## Density of Ta2O5 (Pmm2) as a function of biaxial strain in the (001) plane

Calculations with PBEsol in VASP are used to find a suitable biaxial strain in the (001) plane for Ta2O5 (Pmm2). The target is a density of 8.225 g/cm³. The tolerance is 0.020 g/cm³. Only the settings 0, +1, +2 and +3 % are available for runs.

At 0 %, the first run gives 8.461 g/cm³. The current value is too high. It is known that stretching a crystal usually lowers its density. The search therefore moves to +1 %, which gives 8.345 g/cm³.

A straight line through the last two runs reaches the target at about +2.0 %. The nearest available setting is +2 %. The run at +2 % gives 8.227 g/cm³. This meets the tolerance. The workflow ends the search.

The table that follows gives all runs in the sequence in which they were carried out.

| strain (%) | density (g/cm³) |
|---|---|
| 0 | 8.461 |
| 1 | 8.345 |
| 2 | 8.227 |